Here is how I found the strain along [0001] under uniaxial stress at which Ru (hcp) has a density of 12.67 g/cm³, to within 0.01 g/cm³. All runs were done with PBEsol in VASP 6.6.1. Bear in mind that the calculations can be set up at -2, -1, 0, +1 and +2 % and at no other settings.

At 0 %, the first calculation came out at 12.61 g/cm³.
The value so far was too low, and since stretching a crystal usually lowers its density, the next setting had to lie on the side that corrects this. I chose −2 %, which gave 12.73 g/cm³.
Drawing a straight line through the last two results puts the target at roughly −1.0 %. The closest setting I could use was −1 %, and there the result was 12.67 g/cm³.
Since this lies within the tolerance, the search was complete after three runs.